I want the lattice parameter c of Cs4TiGeCl12 (R-3m) to come to 33.91 Å, within 0.20 Å, and I search for the pressure that achieves this with SevenNet-0 calculations in SevenNet. Runs are available at 0, 2, 4 and 8 GPa and at no other setting.

At 8 GPa, the first result is 32.86 Å. The value so far is too low. Since pressure usually shortens the lattice parameters, I know which side to search on, and I try 2 GPa next. It gives 34.94 Å. A straight line through the last two runs reaches the target at about 5.0 GPa. The nearest setting available is 4 GPa, and it gives 33.99 Å. That is within the tolerance, which ends the search.